Finding a crystal with a given band gap among crystals that contain oxygen

The task was to identify, among 11 crystals that contain oxygen, a crystal with a band gap of 8.229 eV ± 0.200 eV. I calculated candidates one by one using PBE0 in the unnamed code. Before these calculations, I relaxed all structures with LDA.

Below, each candidate is shown with its mean atomic mass, known in advance.

| candidate | structure | mean atomic mass (u) |
|---|---|---|
| ScInCdO4 | R3m | 48.03 |
| Ti2SnPb3O9 | Cm | 65.34 |
| MgV2O6 | C2/m | 24.69 |
| NaLiNb2O6 | R3 | 31.17 |
| GeO2 | P4_12_12 | 34.88 |
| SnO2 | P4_2/mnm | 50.24 |
| SiO2 | P4_12_12 | 20.03 |
| SrCaTi4Sn2O12 | I4/mmm | 37.43 |
| AlGaO3 | R3c | 28.94 |
| CO2 | P4_12_12 | 14.67 |
| YAl3O6 | R3 | 26.58 |

Earlier results for crystals that contain oxygen link the two properties: a higher mean atomic mass mostly means a smaller band gap. I pick the candidate accordingly. I began with AlGaO3, whose band gap I calculated as 6.804 eV. To bring the value up, I picked SiO2, with a lower mean atomic mass (20.03 u), and got 8.357 eV. This is the crystal the search was meant to find, and no further candidates need checking.